We want to find the biaxial strain in the (010) plane at which Ni3Au (Imm2) has a volume per atom of 13.04 Å³, with a tolerance of 0.01 Å³. To do this, we run MACE-MPA-0 calculations in MACE 0.3.16 at several settings. Only a fixed set of settings is available for the runs, namely 0, +0.5, +1 and +1.5 %.

To start, we try 0 %, which gives 12.80 Å³. The result so far is too low. Since stretching a crystal usually gives it more volume, the next setting should lie on the side that corrects this, so we ran +1 %, which gave 12.96 Å³. Drawing a straight line through the last two results, we expect the target near +1.50 %. We take the closest setting we can, +1.5 %, and get 13.04 Å³. This result meets the target within the tolerance, so we stopped the search at this point.